# Adjusting biaxial strain in the (0001) plane to reach a chosen band gap in Si5P6O25 (R-3)

This search varies the biaxial strain in the (0001) plane for Si5P6O25 (R-3). The target band gap is 5.432 eV, within 0.020 eV. Each run is a calculation with PBE in Quantum ESPRESSO 7.5. Runs are possible only at 0, +1.2, +2.4 and +3.6 %.

The search starts at 0 %. The result is 5.614 eV. The value from the first run is too high. That run used an extreme setting, so only one direction is left. We take +2.4 % next. The result is 5.390 eV. The target falls between the runs at 0 % and +2.4 %. The run at +1.2 % lies between them. It gives 5.511 eV. The target 5.432 eV falls between two neighbouring settings, +1.2 % and +2.4 %. Neither result is within the tolerance. The search stops here. The nearest result comes from +2.4 % and is 5.390 eV. Interpolating linearly, the target would be reached at about +2.0 %.